**Picking one of the crystals of space group P6_3mc by its effective electron mass**

This search covers 9 crystals of space group P6_3mc. The target is an effective electron mass of 0.15 mₑ, within 0.02 mₑ. We run PBE in VASP for one candidate at a time.

For each candidate, the band gap is known from earlier work. Here are the values.

\begin{tabular}{lr}
\hline
candidate & band gap (eV) \\
\hline
AlGa2N3 & 2.3 \\
AlGa2P3 & 1.4 \\
ScGa2N3 & 2.1 \\
Li6MgO4 & 4.3 \\
AlGa2As3 & 0.5 \\
GeSnC2 & 1.2 \\
CdS & 1.1 \\
Al2BN3 & 4.3 \\
H4NF & 6.0 \\
\hline
\end{tabular}

We use a trend from earlier results. In crystals of space group P6_3mc, a larger band gap usually comes with a larger effective electron mass. The first candidate is Li6MgO4. The calculation gives 0.60 mₑ. Too high. We move to a smaller band gap and choose AlGa2As3, whose band gap is 0.5 eV. The result is 0.04 mₑ. From the last two points, a straight line suggests a band gap near 1.2 eV. We take GeSnC2, which has 1.2 eV. The result is 0.15 mₑ. This matches the target of 0.15 mₑ. The search ends here.